The biaxial strain in the (001) plane required for a given band gap of AlGa3O6 (Cm)

The band gap of AlGa3O6 (Cm) depends on the biaxial strain in the (001) plane. The setting at which it reaches 4.53 eV, within 0.01 eV, is located here by calculations with HSE06@PBE in GPAW 26.7.0. Structural relaxation preceded these calculations and was carried out with PBEsol. The available settings are restricted to -1.5, -1, -0.5 and 0 %, and no intermediate values can be computed.

The first run, at −1.5 %, gives 4.63 eV. The first run used a setting at one end of the available range, and its result was too high. Only settings on one side therefore remain, and the next run uses −0.5 %, which gives 4.53 eV. It agrees with the target of 4.53 eV within the tolerance, which concludes the search.